For GeO2 (rutile), the strain along [001] under uniaxial stress is sought at which the density equals 6.16 g/cm³ to within 0.01 g/cm³. The density is calculated with rigid-ion Morse using LAMMPS. It should be recorded that runs were possible at -4.5, -3, -1.5 and 0 % and at no other settings.

The initial run at -3 % returned 6.23 g/cm³.
Since the value so far is too high and stretching a crystal usually lowers its density, the search continued with 0 %. This run gave 6.16 g/cm³.
The target is thus met within the tolerance, and the search concludes.